Finding the number of layers that gives SnSe2 (CdI2 type) a chosen ionisation energy

We searched for the number of layers that gave SnSe2 (CdI2 type) an ionisation energy of 6.512 eV, within 0.007 eV. The calculations used HSEsol in VASP. A prior relaxation with PBE+D3(BJ) supplied the crystal structures. We could run the calculations at 1, 2, 3 and 5 layers and at no other settings.

We started at 5 layers. The result was 6.399 eV. The first run sat at the edge of the available settings, and its value came out too low. That left one side to search. 3 layers came next and gave 6.481 eV. Still short of the target, but in the right direction. We continued to 2 layers, which gave 6.512 eV. That met the tolerance. The search was over after three runs.